Locating a target value of mean nearest-neighbour distance among crystals of space group P31m

The aim of this search is to identify, among 12 crystals of space group P31m, one whose mean nearest-neighbour distance equals 2.545 Å to within 0.020 Å. Each candidate was calculated individually with SIESTA at the LDA level.

The mean atomic mass of each candidate is already known and is listed below.

```
candidate,mean atomic mass (u)
Zn6Te5Se,92.4
Al2Ga3InP3N3,42.7
Mg3Zn3TeSe3S2,58.1
In6AsN5,69.5
Ti5SiC6,28.3
Si6GeC5,25.1
Ta2NbV3N6,57.6
Hg6TeS5,124.3
AlGa3In2As6,76.3
Al6AsN5,25.6
Zn6Te5S,88.5
GePb6C5,114.7
```

The choice of the next candidate draws on earlier results for crystals of space group P31m, in which a higher mean atomic mass was mostly accompanied by a larger mean nearest-neighbour distance.

1. The calculation for In6AsN5, the first candidate, gives 2.186 Å.
2. Being below the target, this result points to a higher mean atomic mass. GePb6C5, with 114.7 u, was therefore calculated next and gives 2.322 Å.
3. As the result falls short of the target, we turned to Hg6TeS5, whose mean atomic mass is higher (124.3 u). The calculated value is 2.548 Å.

This crystal meets the requirement, and no further candidates were examined.